Here we search 12 films with (110) faces for an electron affinity of 3.87 eV, allowing 0.08 eV. The calculations use PBE in GPAW and treat one candidate at a time. The crystal structures used here had been relaxed beforehand with PBEsol.

Earlier calculations provide the band gap of every candidate, which we collect here.

```
candidate,crystal structure,film,band gap (eV)
PbTe(110),rock salt,13.7 Å,0.807
GaSb(110),zinc blende,4.3 Å,1.015
InAlN2(110),I-42d,5.0 Å,0.712
BeTe(110),zinc blende,5.9 Å,1.109
SnC(110),zinc blende,"5.3 Å, H-capped",2.403
Pb3TeSe2(110),I4/mmm,9.3 Å,0.547
ZnSe(110),zinc blende,4.0 Å,2.443
Pb5TeSe4(110),C2/m,8.2 Å,1.008
NbP(110),I4_1md,8.2 Å,0.000
ZrTiO4(110),Pmc2_1,3.6 Å,3.636
CdTe(110),zinc blende,9.2 Å,1.548
CsI(110),CsCl type,15.9 Å,3.521
```

For films with (110) faces, earlier results suggest a simple trend: the band gap and the electron affinity tend to move in opposite directions, so a larger band gap mostly means a smaller electron affinity. We let this trend guide the search.

The first candidate is CsI(110), and its electron affinity comes out as 1.40 eV.

We are below the target, and a crystal with a smaller band gap comes next: Pb3TeSe2(110), at 0.547 eV. Its result is 3.77 eV.

That lies below the target, so we look for a smaller band gap. The choice is NbP(110), whose band gap is 0.000 eV, and the result is 3.91 eV.

That matches the target of 3.87 eV, so this is the crystal we wanted, and the search is complete after three runs.